The aim here is to find, among 15 crystals of space group Pm-3m, one with a density of 6.086 g/cm³ to within 0.200 g/cm³. Each candidate gets its own rSCAN calculation in GPAW, one after the other.

Each candidate's mean atomic mass is known in advance, and the list is below.

\begin{tabular}{lr}
\hline
candidate & mean atomic mass (u) \\
\hline
Rb3KF4 & 46 \\
Se & 79 \\
RbK3F4 & 35 \\
LaB6 & 29 \\
Te & 128 \\
As & 75 \\
Bi & 209 \\
Na3LiI4 & 73 \\
NaLi3I4 & 69 \\
Mg3SbN & 42 \\
YGa6 & 72 \\
Mg3AsN & 32 \\
LaAl6 & 43 \\
Mg3PN & 24 \\
Ge & 73 \\
\hline
\end{tabular}

Earlier results for crystals of space group Pm-3m show that those with a higher mean atomic mass mostly have a higher density. We use this to guide the choice.

We began with Rb3KF4, whose density comes out at 3.622 g/cm³. The result is below the target, so the next pick has a higher mean atomic mass. That is Te, with 128 u, and it gives 6.546 g/cm³. Too high. Going to a lower mean atomic mass, we tried Se (79 u) and got 5.896 g/cm³. That matches the target of 6.086 g/cm³, so this crystal is our answer and the search is done.